# Finding the pressure that gives Si5Sn (Imm2) a set mean nearest-neighbour distance

We want the pressure at which the mean nearest-neighbour distance of Si5Sn (Imm2) reaches 2.379 Å, within 0.001 Å. PBEsol calculations in VASP 6.6.1 answer this. The runs exist for 0, 0.5, 1 and 1.5 GPa, and for no other settings.

We start at 0 GPa. The result is 2.384 Å. Physics points the way here: pressure usually brings the atoms closer together. With the value too high, we pick 1 GPa. The result is 2.375 Å. The linear estimate from the last two runs is about 0.56 GPa. The nearest setting we can use is 0.5 GPa. The result is 2.379 Å. This lies within the tolerance of the target, so the search ends.